Finding the biaxial strain in the (001) plane that gives CsPbCl3 (cubic perovskite) a wanted band gap

Using PBEsol in FLEUR, the band gap of CsPbCl3 (cubic perovskite) is calculated at several values of the biaxial strain in the (001) plane until it comes to 1.67 eV, within 0.02 eV. Only the following settings can be run: -3, -2, -1 and 0 %.

Run 1 is at -2 %. It gives 1.50 eV. Too low. One run alone does not tell which way to move, so a second run follows at -1 %, giving 1.66 eV. With this, the target 1.67 eV is met within the tolerance. The search is complete.